At which pressure does the volume per atom of AlAgSe2 (I-42d) come to 25.150 Å³, to within 0.050 Å³? We answer this question with MACE-MPA-0 calculations in MACE. The search is restricted to the settings at which runs can be performed, namely 0, 0.5, 1, 1.5 and 2 GPa.

Starting at 0 GPa, we obtain 25.396 Å³. As the value found so far is too high and pressure lowers the volume per atom, the search continues with 0.5 GPa. The result at this setting is 25.148 Å³.

The result is within the tolerance, so the target of 25.150 Å³ is met and no further runs are needed. By interpolation between the runs, a value of precisely 25.150 Å³ would be expected at about 0.496 GPa.